### Searching over the strain along [0001] under uniaxial stress for a wanted transverse strain of Ti2CN (P3m1)

Which strain along [0001] under uniaxial stress gives Ti2CN (P3m1) a transverse strain of 0.72 %? A result within 0.07 % counts as a hit. Runs are made with GFN1-xTB in tblite 0.8.0. Settings in between cannot be run. The allowed settings are -2.4, -1.2, +1.2 and +2.4 %.

We begin with +2.4 %. This gives −0.65 %. Our value is too low. It is known that a crystal that is stretched in one direction usually shrinks across it. This points to −1.2 % as the next setting. With −1.2 %, the value is 0.35 %. The last two runs give a linear estimate of about −2.5 %. The nearest available setting is −2.4 %. There we get 0.71 %. This result matches 0.72 % within the tolerance. So the search is complete.

All runs just described are gathered in the table below. Read it from top to bottom to follow the order of the work.

```
strain (%)	transverse strain (%)
2.4	-0.65
-1.2	0.35
-2.4	0.71
```